**Identification of a crystal with a specified formation energy among crystals that contain platinum**

It is asked which of 12 crystals that contain platinum has a formation energy of -0.30 eV/atom, within 0.03 eV/atom. The formation energy is calculated with PBEsol in Quantum ESPRESSO 7.5 for one candidate at a time. For each candidate, the volume per atom has already been calculated. The values are given below.

\begin{tabular}{lr}
\hline
candidate & volume per atom (Å³) \\
\hline
TiPtN2 (R-3m) & 10.227 \\
NiPtRuSi6 (Imm2) & 14.488 \\
AlCoPt2 (R3m) & 13.597 \\
NiPt (P4/mmm) & 12.815 \\
Sc3Al3Ga2Pt (P-62m) & 17.309 \\
PtPb4O6 (R-3c) & 16.296 \\
PtP2 (Pa-3) & 15.377 \\
Cu9Au2Pt (P-3m1) & 12.571 \\
Fe2Ni3Pt3 (Pmm2) & 12.618 \\
CoNi3PdPt3 (P-4m2) & 12.807 \\
ZrPtSi2 (Pmc2\_1) & 16.151 \\
Al4Ni3Cu2Pt (P3m1) & 13.585 \\
\hline
\end{tabular}

In earlier results for crystals that contain platinum, the formation energy mostly falls as the volume per atom rises, a larger volume per atom going with a lower formation energy. This trend guides the selection. The calculation is first performed for NiPt, yielding a formation energy of -0.09 eV/atom. A crystal with a larger volume per atom is needed because the last value is too high. The choice falls on NiPtRuSi6 (volume per atom 14.488 Å³), which gives -0.47 eV/atom. From a straight line through the two most recent results, a volume per atom of about 13.740 Å³ is expected to meet the target. The next candidate is AlCoPt2, whose volume per atom of 13.597 Å³ comes closest, and the result is -0.28 eV/atom. With this, the crystal that was sought has been found.